Goal: an electron affinity of 5.20 eV ± 0.07 eV among 10 films that contain sulfur. Candidates are calculated one by one (WC, Quantum ESPRESSO 7.5). The crystal structures were relaxed beforehand with r2SCAN.

The table lists the band gap of every candidate, as known from earlier calculations.

```json
[
  {"candidate": "Cd2HgS3(11-20)", "crystal structure": "P3m1", "film": "8.3 Å", "band gap (eV)": 1.232},
  {"candidate": "GaInS3(110)", "crystal structure": "C2/m", "film": "11.0 Å", "band gap (eV)": 0.201},
  {"candidate": "MgCdS2(11-20)", "crystal structure": "P3m1", "film": "8.2 Å", "band gap (eV)": 2.425},
  {"candidate": "CdPb2S3(100)", "crystal structure": "Immm", "film": "8.0 Å", "band gap (eV)": 1.279},
  {"candidate": "CdS(10-10)", "crystal structure": "NiAs type", "film": "13.2 Å", "band gap (eV)": 0.521},
  {"candidate": "Cd2HgTe2S(010)", "crystal structure": "Imm2", "film": "4.5 Å", "band gap (eV)": 1.423},
  {"candidate": "PtS(101)", "crystal structure": "P4_2/mmc", "film": "9.0 Å", "band gap (eV)": 0.297},
  {"candidate": "SnPb4TeS4(11-20)", "crystal structure": "R3m", "film": "4.2 Å", "band gap (eV)": 1.349},
  {"candidate": "Pb2SeS(100)", "crystal structure": "Pmn2_1", "film": "8.6 Å", "band gap (eV)": 1.110},
  {"candidate": "ZnS(10-10)", "crystal structure": "P6_3mc", "film": "10.9 Å", "band gap (eV)": 0.935}
]
```

Among films that contain sulfur, a larger band gap has mostly gone with a smaller electron affinity in earlier results, and the choice follows this.

Cd2HgS3(11-20) comes first and yields 4.60 eV. Too low. Next is ZnS(10-10), whose band gap is smaller (0.935 eV). Result: 4.19 eV. Against the rule of thumb, ZnS(10-10) lands further from the target. Band gap alone does not decide, and the search goes on. Since the value is too low, we look for a smaller band gap. GaInS3(110) has 0.201 eV. It gives 5.33 eV. A straight line through the last two results puts the target at a band gap of about 0.285 eV. Nearest among those left is PtS(101) (0.297 eV), which gives 5.16 eV. The result meets 5.20 eV within the tolerance, and this crystal is the one looked for.